The entropy at 298 K of Pt3Sn (Cu3Au type) as a function of pressure

The question for Pt3Sn (Cu3Au type) is which pressure puts its entropy at 298 K at 40.82 J/(K·mol of atoms), allowing 0.20 J/(K·mol of atoms) either way. We find out with PBEsol calculations in VASP. The settings available for the runs were 0, 3, 6, 9 and 12 GPa, and no others.

The search begins at 6 GPa, with a result of 41.71 J/(K·mol of atoms). That is too high, and one run does not tell us which way to go, so a second run follows at 12 GPa. It gives 40.21 J/(K·mol of atoms). Going by a straight line through the last two runs, the target lies at about 9.6 GPa. So the next run is at 9 GPa, the nearest possible setting, which gives 40.93 J/(K·mol of atoms). The result is within the tolerance, so the search is complete after three runs in total.

Below is the full list of runs from this part of the work, in chronological order.

| pressure (GPa) | entropy at 298 K (J/(K·mol of atoms)) |
|---|---|
| 6 | 41.71 |
| 12 | 40.21 |
| 9 | 40.93 |